# Notes on pressure and the target lattice parameter a of BaSrTi2O6 (P4/mmm)

The lattice parameter a of BaSrTi2O6 (P4/mmm) should come to 5.5888 Å (tolerance 0.0060 Å). The pressure is varied, and each setting is calculated with PBE in GPAW. Calculations are limited to 0, 1.5, 3 and 6 GPa.

Run 1, at 0 GPa, yields 5.6405 Å. Current value too high. As pressure usually shortens the lattice parameters, 3 GPa is the setting to try now. It gives 5.6080 Å. A straight line through the last two runs reaches the target at about 4.8 GPa. The nearest available setting is 6 GPa, which gives 5.5781 Å. Neighbouring settings 3 GPa and 6 GPa bracket 5.5888 Å, and neither result is within the tolerance. So no setting is found. 6 GPa comes closest with 5.5781 Å. Interpolating linearly gives about 4.9 GPa for the target.

For reference, here is the full list of runs so far, oldest first.

```
pressure (GPa)   a (Å)
0               5.6405
3               5.6080
6               5.5781
```